I searched 15 crystals that contain gallium for a mean nearest-neighbour distance of 2.7661 Å within 0.0300 Å. The mean nearest-neighbour distance of each candidate was computed individually with revPBE in VASP. The candidates and their known mean atomic masses are as follows.

```
candidate  structure  mean atomic mass (u)
Ga4InN5        I-4m2                 46.37
AlGaSbAs        P3m1                 73.35
ScGaN2          C2/m                 35.67
GaAl3N4        Pm-3m                 25.84
GaAuRu2       P4/mmm                117.21
YScGa2O6          R3                 36.93
Y2GaInO6       P-6m2                 45.83
YSc2GaN4      I4/mmm                 38.07
GaAuRe2       P4/mmm                159.78
ScGaO3           R32                 32.54
GaFe2Au       P4/mmm                 94.60
GaAuMo2       P4/mmm                114.65
Ga4InP5        I-4m2                 54.86
YGaO3            R32                 41.33
GaP         wurtzite                 50.35
```

The choice was guided by earlier results for crystals that contain gallium, in which a higher mean atomic mass mostly came with a larger mean nearest-neighbour distance.

I began with GaP, which gave 2.3951 Å.

To bring the value up, I chose GaFe2Au, whose mean atomic mass is higher at 94.60 u. Its result was 2.6641 Å.

A straight line through the last two results put the target at a mean atomic mass of about 111.38 u. Of the remaining candidates, GaAuMo2 came nearest (114.65 u) and gave 2.7652 Å.

This crystal is the one that was sought, and the search ended after three runs.